For Zr10AlSnPb6 (P-31m), the task is to tune the strain along [11-20] under uniaxial stress until the density is 9.528 g/cm³, within 0.006 g/cm³. Each setting is calculated with PBEsol in VASP. The available settings are 0, +0.75, +1.5 and +2.25 %, and any answer must come from this list.

The search begins at 0 %, with a result of 9.643 g/cm³. Our current value was too high. Physics helps here: stretching a crystal usually lowers its density. That fixes the side of the next setting, +1.5 %, and the run there gave 9.567 g/cm³. A straight line through the last two runs reaches the target at about +2.27 %. The nearest setting available is +2.25 %, and it gives 9.529 g/cm³. That result falls inside the tolerance, and the search ends after three runs.